For CeO2 (fluorite), the biaxial strain in the (001) plane giving a density of 7.08 g/cm³ within 0.01 g/cm³ is sought by calculation (SevenNet-l3i5, SevenNet). Settings that can be run are limited to -1.5, -0.75, 0, +0.75 and +1.5 %.

Initial setting 0 %. Result: 7.01 g/cm³.

The value is too low. Stretching a crystal usually lowers its density, so the search moves to −1.5 %, which gives 7.15 g/cm³.

The last two runs, joined by a straight line, put the target near −0.75 %. At −0.75 %, the nearest setting, the result is 7.08 g/cm³.

That meets the target 7.08 g/cm³ within tolerance. Search stopped after three runs.